This search asks which volume per atom gives InP (zinc blende) a pressure of -1.2 GPa, to within 0.3 GPa. Each step is an r2SCAN+D4 calculation in the unnamed code. We can compute the crystal only at 24.491, 25.001, 25.332, 25.511, 25.67, 26.021 and 26.531 Å³.

The first run, at 25.67 Å³, gives -0.4 GPa.

So far the result is too high, and physics points the way: a smaller volume means a higher pressure. The search therefore tries 26.021 Å³ and obtains -1.3 GPa.

That is within the tolerance, so the search stops here.